To find which of 12 crystals that contain tantalum comes within 0.1 g/cm³ of a density of 9.6 g/cm³, I ran PBE+D3(BJ) in VASP for one candidate at a time.

The mean atomic mass of each candidate is already known and is listed below.

| candidate | mean atomic mass (u) |
|---|---|
| Ta3SnS8 (Imm2) | 76.50 |
| TaFeS4 (P-6m2) | 60.84 |
| TaVMo2Se8 (P-6m2) | 87.96 |
| TaNbSe2S2 (C2/m) | 82.65 |
| TaW3Se4S4 (P3m1) | 98.05 |
| TaMo3Te3S5 (Pm) | 84.33 |
| TaSbF8 (C2/m) | 45.47 |
| Ta2W2Se5S3 (P3m1) | 101.72 |
| Ta2PdTeSeS4 (Cm) | 89.24 |
| Zr2HfTaSe8 (C2/m) | 97.80 |
| TaWTe3Se (Pm) | 137.76 |
| TaSbAs2Cl2 (P-6m2) | 87.24 |

Among crystals that contain tantalum, a higher mean atomic mass has mostly gone with a higher density in earlier results. That guided the choice here. For TaSbAs2Cl2, the first candidate, the result is 7.0 g/cm³. Too low. I moved to a higher mean atomic mass with TaWTe3Se (137.76 u), which gives 9.6 g/cm³. This crystal is the one being sought, so the search ends after two runs.